The target is a mean nearest-neighbour distance of 2.262 Å for FeSi (P2_13), within 0.001 Å. The setting to vary is the biaxial strain in the (111) plane. Each run uses PET-MAD-S 1.6 in UPET. The search is limited to the settings -1, 0, +1 and +2 %.

At 0 %, the first run yields 2.254 Å. The value so far is too low. We know that stretching a crystal usually moves its atoms apart. The next setting is therefore +2 %. It gives 2.269 Å. From the last two runs, a straight line gives about +1.1 %. We take +1 %, the nearest setting. It returns 2.262 Å. The result is close enough to 2.262 Å. No further run is needed.